**Finding the share of O replaced by Se that gives SiO2 (Ibam) a set maximum gap near the Fermi level**

Unnamed-code calculations with HSE06 guide the search. The target is a maximum gap near the Fermi level of 7.5 eV for SiO2 (Ibam), within 0.1 eV. We vary the share of O replaced by Se. Only a fixed set of settings is available: 0, 2.08, 4.17 and 8.33 %.

The first run, at 2.08 %, gives 5.5 eV. The result lies too low. A single run cannot show the trend. We test 4.17 % and get 5.4 eV.

Wrong direction. We switch to 0 % on the other side and get 7.5 eV. This meets the target of 7.5 eV. The search ends.